**How the biaxial strain in the (100) plane sets the in-plane stress of Zn3P2 (P4_2/nmc)**

Our aim is an in-plane stress of −1.6 GPa for Zn3P2 (P4_2/nmc), within 0.3 GPa, by choosing the biaxial strain in the (100) plane. We find the right setting through PET-OMAD-S+D3(BJ) calculations done with UPET 0.3.1. The settings open to us are limited to -2, -1, +1 and +2 %, so only these can be considered.

The first run, at +2 %, gives 3.0 GPa. The result is too high. Physics helps with the next choice here: more stretching needs more tensile stress. Following this, we move to −1 %, which gives −1.5 GPa. The result is within the tolerance of the target value, so no further runs are needed. In total the search took two runs.